The question here is at which strain along [001] under uniaxial stress the uniaxial stress of B2PN (Cm) reaches -5.6 GPa, to within 1.0 GPa. We answer it with r2SCAN+rVV10 calculations in VASP 6.6.1. We can run calculations at -2.4, -1.2, +1.2 and +2.4 % and at no other settings.

The first run, at +1.2 %, gives 5.3 GPa. The value so far is too high. Since more stretching needs more tensile stress, the next run moves to -1.2 %, which gives -5.3 GPa. That is within the tolerance, and the search is complete.